To find which of 11 crystals of three elements reaches a minimum direct gap of 1.177 eV (within 0.100 eV), I ran PW91 in GPAW 26.7.0 on one candidate after another. Before these calculations, the geometries had already been relaxed with PBEsol. These are the candidates and their mean atomic mass, which I already had.

| candidate | structure | mean atomic mass (u) |
|---|---|---|
| GaPO4 | I-4 | 27.4 |
| Al5GaN6 | P3m1 | 24.1 |
| SnPbO3 | cubic perovskite | 74.8 |
| AlAgTe2 | I-42d | 97.5 |
| ScGaO3 | R3c | 32.5 |
| LiNbO3 | R-3 | 29.6 |
| Sn2Se3S | C2 | 84.4 |
| Li2CuBr3 | P-3m1 | 52.9 |
| ScInO3 | P6_3/mmc | 41.6 |
| TaVO5 | I4mm | 44.6 |
| Ta3AgO8 | Pmmn | 64.9 |

Among crystals of three elements, a higher mean atomic mass has mostly gone with a smaller minimum direct gap in earlier results. I relied on that when picking candidates.

For SnPbO3, my first candidate, the minimum direct gap is 2.563 eV.

With the value too high, the next candidate is AlAgTe2, with a higher mean atomic mass (97.5 u). It yields 1.151 eV.

That matches 1.177 eV, so this is the crystal I was after, found in two runs.